We want to find the strain along [11-20] under uniaxial stress that brings the Fermi velocity of HfTeS (P3m1) to 3.80 ×10⁵ m/s, with a tolerance of 0.03 ×10⁵ m/s, using LDA calculations in FLEUR MaX-R8.1. The crystal structures used here had been relaxed beforehand with another method, PBE+D3(BJ). In this exercise the calculations can be carried out only at the settings -2, -1, 0, +1 and +2 %, so the answer must be chosen from among these values.

We begin at 0 % and obtain 4.00 ×10⁵ m/s. This is too high, and a single run does not tell us which way to go, so we make a second run at -1 %. It gives 4.15 ×10⁵ m/s. A straight line through the last two runs reaches the target at about +1.3 %. The nearest available setting is +1 %, and it gives 3.89 ×10⁵ m/s. If the last two results are joined by a straight line, the target falls at about +1.7 %. We calculate at +2 %, the available setting nearest to it, and get 3.80 ×10⁵ m/s. This is within the tolerance of the target, so the search ends here.